Aim: among 13 crystals that contain nitrogen, find one with a density of 5.47 g/cm³ (tolerance 0.20 g/cm³). Each candidate is calculated in turn with SevenNet-0+D3(BJ), using SevenNet.

Candidates with their known mean atomic mass:

| candidate | mean atomic mass (u) |
|---|---|
| Zn2NCl (P3m1) | 45 |
| InAlN2 (I-42d) | 42 |
| Y2ScInN4 (R3m) | 49 |
| SiGeN2O (Cc) | 29 |
| Ge2N2O (Cmc2_1) | 38 |
| H4CN2O (P-42_1m) | 8 |
| InN (wurtzite) | 64 |
| Al5Ga3N8 (P1) | 29 |
| YScInN3 (I4mm) | 48 |
| ScAl5N6 (C2/m) | 22 |
| TaN (I4_1md) | 97 |
| Ca2NF (P-3m1) | 28 |
| AlGa2N3 (P3m1) | 35 |

For crystals that contain nitrogen, a higher mean atomic mass has mostly gone with a higher density in earlier results. This guides the choice here.

1. For SiGeN2O, taken first, the calculated density is 3.74 g/cm³.
2. That is below the target. Moved to a higher mean atomic mass with InAlN2, at 42 u. Result: 5.49 g/cm³.

Match found: this is the crystal that was looked for. Search closed.